For NbVO4 (P-42_1m) we ask which biaxial strain in the (110) plane gives a maximum atomic spin moment of 1.26 μB within 0.01 μB. The answer comes from a series of PBEsol calculations carried out in Quantum ESPRESSO. Keep in mind that runs are possible only at -2.4, -1.6, -0.8 and 0 %.

Our first calculation is at 0 %. It gives 1.28 μB.

The first run used a setting at one end of the range, and its value came out too high. That leaves only settings on one side, so the next run uses -0.8 %, which gives 1.26 μB. Since this lies within the tolerance, we stop here.